Locating the biaxial strain in the (0001) plane at which Hf2TiSe3S3 (P3m1) attains a prescribed in-plane stress

This section follows a search for the biaxial strain in the (0001) plane that gives Hf2TiSe3S3 (P3m1) an in-plane stress of -1.8 GPa, within 0.4 GPa, the in-plane stress being calculated with PBE+D3(BJ) in GPAW. The calculations, however, can be carried out only at the settings -2.4, -1.2, +1.2 and +2.4 %, and the answer must therefore be sought among these values.

The search opens with a run at +1.2 %, which gives 1.8 GPa. It is known that more stretching needs more tensile stress. With the current value too high, this fixes the side on which the search must continue, and the run with -1.2 % returned -1.7 GPa. That is close enough to -1.8 GPa, so no further run is needed.